The share of Sr replaced by Ba that gives Sr2BrN (R-3m) a chosen band gap

The target is a band gap of 1.8 eV for Sr2BrN (R-3m), within 0.1 eV. The setting to vary is share of Sr replaced by Ba. Each run uses PBEsol in VASP 6.6.1. The settings at which a calculation may be performed are restricted to 0, 25, 50, 75 and 100 %.

Start at 75 %. The result is 1.0 eV. This is too low. One run does not show which way to go. So the second run is at 25 %. It gives 1.5 eV. The last change helped but fell short. Continue in the same direction to 0 %. There the value is 1.8 eV. This result is within the tolerance. In total the search used three runs.